The runs below search for the biaxial strain in the (10-10) plane that gives GaB4N5 (R3m) a density of 4.426 g/cm³, allowing 0.010 g/cm³ either way. They were done with GFN1-xTB in tblite 0.8.0. Calculations exist at -1, 0, +1 and +2 %. Settings in between were not run.

Starting at 0 %, the calculation gives 4.355 g/cm³. We know that stretching a crystal usually lowers its density. With the value so far too low, the next run is placed at −1 %. It gives 4.423 g/cm³. This meets the target of 4.426 g/cm³ within the tolerance. The search took two runs in total.